## Searching among crystals of space group Pm for a target formation energy

Which of 8 crystals of space group Pm has a formation energy of -0.490 eV/atom, within 0.030 eV/atom? The formation energy is calculated for one candidate at a time, with PBE+D3(BJ) in Quantum ESPRESSO 7.5.

Earlier calculations give the mean nearest-neighbour distance for each candidate, as shown below.

```
candidate    mean nearest-neighbour distance (Å)
Bi3SbTe6                                   3.065
Al3B5N8                                    1.528
In4Se3S                                    2.613
Al4Se3S                                    2.401
Ga4Se3S                                    2.423
Sb4TeSeS2I4                                2.794
BiSb3Te6                                   3.029
Sb2AsPO8                                   1.694
```

The choice is guided by earlier results for crystals of space group Pm, which show that those with a larger mean nearest-neighbour distance mostly have a higher formation energy.

Starting with Sb2AsPO8, the formation energy is found to be -1.555 eV/atom. The result falls short of the target. The next candidate therefore has a larger mean nearest-neighbour distance: Bi3SbTe6 (3.065 Å), which gives -0.201 eV/atom. From the last two results, a linear estimate places the target near a mean nearest-neighbour distance of 2.772 Å. Sb4TeSeS2I4, with 2.794 Å, is the nearest candidate left and gives -0.473 eV/atom. Since this is within the tolerance, this crystal is the one that was looked for.